# Search over biaxial strain in the (110) plane for a chosen in-plane stress of HfSiO4 (I4_1/amd)

The target is an in-plane stress of 7.3 GPa for HfSiO4 (I4_1/amd), with a tolerance of 0.7 GPa. The setting varied is the biaxial strain in the (110) plane. Each run uses HSE06 in the unnamed code. Calculations are available only at -2, -1, +1 and +2 %.

The search starts at -2 %. The result is -7.4 GPa. A result that is too low calls for a change of setting. The change is chosen because more stretching needs more tensile stress. +1 % is taken next. It yields 3.5 GPa.

A linear estimate from the last two runs puts the target near +2.0 %. The closest setting that can be used is +2 %. The run there gives 6.8 GPa. The result matches the target of 7.3 GPa within the tolerance. No further run is needed.